# Finding a crystal with the wanted mean nearest-neighbour distance among crystals of space group R3m that contain oxygen

Using SevenNet-0 in SevenNet 0.13.0, we go through 11 crystals of space group R3m that contain oxygen one at a time, looking for a mean nearest-neighbour distance of 2.1826 Å within 0.0200 Å.

For each candidate we already know the mean atomic mass, shown in the table below.

```
candidate,mean atomic mass (u)
MgGaInO4,39.0
KNaNb2O6,34.4
ZrHf2NbO8,55.8
MgZnCd2O4,47.3
LaYO2F2,49.6
RbClO3,33.8
NaCNO,16.3
YAgSO,61.2
MgZnAl3GaO8,26.3
ZrRuPb2O6,70.3
Zn3Cu2O5,40.3
```

Earlier results give a guide for crystals of space group R3m that contain oxygen: when the mean atomic mass is higher, the mean nearest-neighbour distance is mostly larger as well.

The first candidate is RbClO3, and its mean nearest-neighbour distance comes out as 1.8222 Å.

Too low, so we move to a higher mean atomic mass and try ZrHf2NbO8 (55.8 u), which gives 2.1825 Å.

So this is the crystal we wanted, and the search ends here.